### Tuning the strain normal to the plane of Sc2ZrAs2S2 (Pmmm) by biaxial strain in the (010) plane

The question is which biaxial strain in the (010) plane gives Sc2ZrAs2S2 (Pmmm) a strain normal to the plane of -0.730 %, within 0.080 %. Runs at several settings with PBEsol in Quantum ESPRESSO answer it. For reference, the available settings are -3, -1.5, +1.5 and +3 %, and no others.

A first run is made at -3 %. The result is 0.767 %. The current value is too high. From physics, a crystal that is stretched in a plane usually gets thinner across it, so the search steps to -1.5 %. This gives 0.378 %. A straight line through the last two runs reaches the target at about +2.8 %. The nearest available setting is +3 %, which gives -0.747 %. With this, the target of -0.730 % is reached within the tolerance, and no further runs are needed.